## Cu2O (Pn-3m): thickness of a film with (111) faces required for a target ionisation energy

Calculations with PBEsol in VASP 6.6.1 serve to find the thickness of a film with (111) faces at which the ionisation energy of Cu2O (Pn-3m) equals 4.903 eV within 0.007 eV. No settings other than 4.9, 7.3, 9.8 and 12.2 Å were accessible to the calculations.

Starting at 7.3 Å, the result is 4.918 eV. Since the value is too high and one run leaves the direction open, the next run is at 9.8 Å, giving 4.900 eV. The result meets the target of 4.903 eV within the tolerance, so the search stops here.